# A target mean nearest-neighbour distance among crystals of space group R-3m

Target: a mean nearest-neighbour distance of 2.591 Å, within 0.040 Å. Candidates: 12 crystals of space group R-3m. Each is calculated in turn with PBEsol in Quantum ESPRESSO.

The mean atomic mass of each candidate is already known:

| candidate | mean atomic mass (u) |
|---|---|
| Zr2HfTi2N5 | 52.7 |
| InCu3O2 | 56.2 |
| GaInP2 | 61.6 |
| NaAg4Sb2 | 99.7 |
| Ta2NbW2C5 | 88.3 |
| ZrHfC2 | 73.4 |
| TaAgP2 | 87.7 |
| K4HgP2 | 59.8 |
| Nb5Al2C3 | 55.5 |
| Ni3Au | 93.3 |
| Ge2Pb3Se5 | 116.2 |
| Ta2AlB6 | 50.4 |

The choice is guided by earlier results for crystals of space group R-3m: where the mean atomic mass is higher, the mean nearest-neighbour distance is mostly larger as well.

For NaAg4Sb2, the first candidate, the mean nearest-neighbour distance comes out as 2.858 Å. The result exceeds the target, so a crystal with a lower mean atomic mass follows. TaAgP2, with 87.7 u, gives 2.584 Å. A match. Search finished after two runs.